The aim is to determine the thickness of a film with (10-10) faces at which the electron affinity of InN (wurtzite) reaches 5.04 eV to within 0.02 eV. The question is addressed through calculations with LDA in SIESTA 5.4.2. Structural relaxation had been carried out beforehand with r2SCAN, and the resulting structures were used without further change. Runs were possible at 6.1, 9.2, 12.3 and 15.3 Å only, and the discussion below is confined to these settings.

The search begins at 6.1 Å, where the result is 4.65 eV.

The value obtained at the extreme setting used first is too low. This leaves only the settings on one side to be examined, beginning with 12.3 Å, for which the calculation gives 5.03 eV.

As this value is within the tolerance of the target, the search is concluded, having required two runs in total.